We determine the biaxial strain in the (0001) plane at which the band gap of AlGa2InO6 (R3) reaches 4.85 eV within 0.02 eV, using GLLB-SC calculations in GPAW 26.7.0. The structures used here come from relaxations with PBE. Within this study, simulations are restricted to -3, -2, -1 and 0 %.

We start at -3 % and obtain 4.95 eV.

An initial calculation at the limit of the range gave a value above the target. Only settings in one direction are therefore left, and -2 % follows with 4.85 eV.

The result agrees with the target of 4.85 eV within the tolerance, and the search is complete.